### Matching a target band gap within a set of crystals of space group I-42m

The aim of this numerical experiment is to find, among 9 crystals of space group I-42m, one whose band gap is 3.99 eV within 0.20 eV. The band gap is calculated with r2SCAN+rVV10 in the unnamed plane-wave code, one candidate at a time.

Earlier calculations provide the volume per atom for every candidate, and these values are collected in the table below.

| candidate | volume per atom (Å³) |
|---|---|
| ZnBe3O4 | 7.877 |
| In4SbAsP2 | 28.251 |
| SrLaNb2O6 | 13.050 |
| KLaTi2O6 | 11.777 |
| KZr2BiO6 | 13.634 |
| Zr2TiSnO8 | 10.927 |
| NiPb3P4 | 24.943 |
| KTi2BiO6 | 11.657 |
| KPb2BiO6 | 14.537 |

Earlier results for crystals of space group I-42m show that those with a larger volume per atom mostly have a smaller band gap, and this guides the choice of the next candidate. As the first candidate we take KPb2BiO6. Its band gap comes out at 1.23 eV. Since the result lies below the target, we turn to a crystal with a smaller volume per atom, namely ZnBe3O4 at 7.877 Å³. It gives 5.15 eV. From the last two results on a straight line, the target lies at about 9.848 Å³ in volume per atom. The run on Zr2TiSnO8 (10.927 Å³) gives 2.69 eV. The search ends here without a match. Judging from the results so far and the rule that guided the selection, the sought crystal should have a volume per atom between 7.877 Å³ and 10.927 Å³, yet none of the untried candidates falls within that interval. The closest result was that of ZnBe3O4, with 5.15 eV.